For WSi2 (I4/mmm) I wanted the thickness of a film with (001) faces at which the density of states near the Fermi level reaches 0.41 states/eV per atom, within 0.03 states/eV per atom. I searched for it with rev-vdW-DF2 calculations in CP2K 2026.2. The settings are limited to 3.9, 7.8, 11.7 and 15.6 Å, so any run has to use one of them.

I began with a run at 3.9 Å and got 1.05 states/eV per atom. The first run, made at the limit of the available settings, produced a value that was too high. All remaining candidates therefore lay on one side of it, and of these I took 11.7 Å, which gave 0.52 states/eV per atom.

The direction was right, but the step was too short, so the next run was at 15.6 Å. It gave 0.40 states/eV per atom. Since this lies within the tolerance, no further runs were needed. The search took three runs in total.